The aim is the share of Na replaced by Li at which Na6MnCl8 (Fm-3m) has a maximum zone-centre vibration frequency of 216.5 cm⁻¹, to within 8.0 cm⁻¹. Calculations use PBE in the unnamed code. The choice is limited to 0, 33.3, 66.7, 83.3 and 100 %, since calculations are possible at these settings and at no others.

The search begins at 66.7 %, with a result of 313.1 cm⁻¹.
The value is too high. One run gives no direction, so the next run is at 33.3 %, giving 256.4 cm⁻¹.
Drawing a straight line through the last two results puts the target near 10 %. The run at 0 %, the nearest setting, gives 213.0 cm⁻¹.
That result is within the tolerance, and the search stops after three runs.